The question is which biaxial strain in the (0001) plane brings the minimum direct gap of BaTiO3 (R3m) to 3.588 eV, within 0.020 eV. Calculations with rSCAN in Quantum ESPRESSO answer it. Structure relaxation used a different method: PBE. The set of possible settings is limited to -2, -1, 0, +1 and +2 %.

Run one is at −2 %. It gives 3.293 eV. The first setting lay at the edge of the range. The resulting value was too low. The search could only continue in one direction. It continued with −1 %. The value there is 3.433 eV. A straight line through the last two runs reaches the target near +0.1 %. The nearest available setting is 0 %. It gives 3.526 eV. Fitting a straight line to the last two points puts the target at about +0.7 %. The run at +1 %, the nearest option, gives 3.598 eV. This meets the target of 3.588 eV within the tolerance. The search stops after four runs.